Among 11 crystals of the WC type, one with a lattice parameter c of 4.0131 Å, within 0.0600 Å, was searched for by calculating candidates one by one with MACE-MPA-0 in MACE. Known values of the mean atomic mass for all candidates are given in the following table.

```
candidate  mean atomic mass (u)
TiC                       29.94
ZrS                       61.64
TaN                       97.48
CrN                       33.00
MoC                       53.98
NiCu                      61.12
NbP                       61.94
BP                        20.89
AgMo                     101.91
TaCo                     119.94
CuIr                     127.88
```

Guided by earlier results for crystals of the WC type, candidates were chosen on the basis that a higher mean atomic mass mostly goes with a larger lattice parameter c among them.

With MoC as the first candidate, the lattice parameter c is 2.8543 Å. Being too low, the value calls for a higher mean atomic mass. For AgMo, with 101.91 u, the result is 4.9351 Å. Being too high, the value calls for a lower mean atomic mass. For NiCu, with 61.12 u, the result is 4.1633 Å. With the results in hand and the search rule applied, the wanted crystal is expected to have a mean atomic mass between 53.98 u and 61.12 u. Among the candidates not yet tried, none lies in that range, and the search therefore ends here. The closest value was found for NiCu, namely 4.1633 Å.